# Matching a target density within crystals that contain arsenic

I look for a density of 4.9 g/cm³, within 0.1 g/cm³, among 10 crystals that contain arsenic. Each candidate is calculated separately with GFN1-xTB in tblite 0.8.0.

The mean atomic mass is known in advance for all candidates:

```json
[
  {"candidate": "B5As2N3", "structure": "R3m", "mean atomic mass (u)": 24.6},
  {"candidate": "Al5AsP4", "structure": "Imm2", "mean atomic mass (u)": 33.4},
  {"candidate": "Ga7InAs3P5", "structure": "Cm", "mean atomic mass (u)": 61.4},
  {"candidate": "In2AsP", "structure": "C2", "mean atomic mass (u)": 83.9},
  {"candidate": "In4As2PN", "structure": "I-4", "mean atomic mass (u)": 81.8},
  {"candidate": "AlGa3As2P2", "structure": "Amm2", "mean atomic mass (u)": 56.0},
  {"candidate": "Al3AsP2", "structure": "I-4m2", "mean atomic mass (u)": 36.3},
  {"candidate": "Al5AsP4", "structure": "R3m", "mean atomic mass (u)": 33.4},
  {"candidate": "Al3Ga2InAs2P4", "structure": "P1", "mean atomic mass (u)": 50.7},
  {"candidate": "GaInAsP", "structure": "R3m", "mean atomic mass (u)": 72.6}
]
```

I rely on a trend seen in earlier results for crystals that contain arsenic: a higher mean atomic mass usually means a higher density.

Starting with Al5AsP4 (Imm2): 2.6 g/cm³.

That is below the target. Next is In4As2PN, with a higher mean atomic mass of 81.8 u. Result: 5.6 g/cm³.

A straight line through the last two results puts the target at a mean atomic mass of about 70.5 u. Of those left, GaInAsP comes nearest, at 72.6 u. It gives 4.9 g/cm³.

That matches 4.9 g/cm³, so the search ends here.